Among 8 crystals of four elements, we look for one with a median optical transition energy of 3.8 eV, to within 0.2 eV. Each candidate is calculated in turn, with PBEsol in VASP. Here is the minimum direct gap for each candidate, taken from earlier calculations.

\begin{tabular}{lr}
\hline
candidate & minimum direct gap (eV) \\
\hline
TaInSn2O6 (Fm-3m) & 1.86 \\
TaNbIn2O8 (P2) & 3.54 \\
BaHfN2O8 (P-3m1) & 3.11 \\
MgSn2SeS2 (I4/mmm) & 0.32 \\
YScC3N6 (Cm) & 2.23 \\
ZnBeSi2As4 (I-42m) & 0.61 \\
Sc2CuAgS4 (I-4) & 1.59 \\
CdCu2SiTe4 (I-42m) & 0.39 \\
\hline
\end{tabular}

Earlier results give a guide for crystals of four elements: when the minimum direct gap is larger, the median optical transition energy is mostly higher as well.

Our first calculation, for TaNbIn2O8, gives 6.9 eV.

The value is too high. Going to a smaller minimum direct gap, the next candidate is TaInSn2O6 at 1.86 eV, giving 5.0 eV.

Going by a straight line through the last two points, a minimum direct gap of about 0.80 eV should hit the target. The nearest candidate left is ZnBeSi2As4 (0.61 eV), giving 3.9 eV.

That is within the tolerance, so the search is over.